**ZrHfSn2Te8 (single layer): setting the mean nearest-neighbour distance by biaxial strain in its plane**

Calculations in VASP 6.6.1 with r2SCAN are used here. They should find the biaxial strain in its plane at which ZrHfSn2Te8 (single layer) reaches a mean nearest-neighbour distance of 2.9095 Å, within 0.0008 Å. We may pick from -1.5, -0.75, 0, +0.75 and +1.5 %. No other setting can be run.

At 0 %, the first run gives 2.9010 Å. We know that stretching a crystal usually moves its atoms apart. The current value is too low. This points to +0.75 % as the next setting. The result is 2.9046 Å. By a straight line through the last two points, the target lies at about +1.77 %. The run at +1.5 %, the nearest setting, gives 2.9090 Å. It meets the tolerance. In total the search took three runs.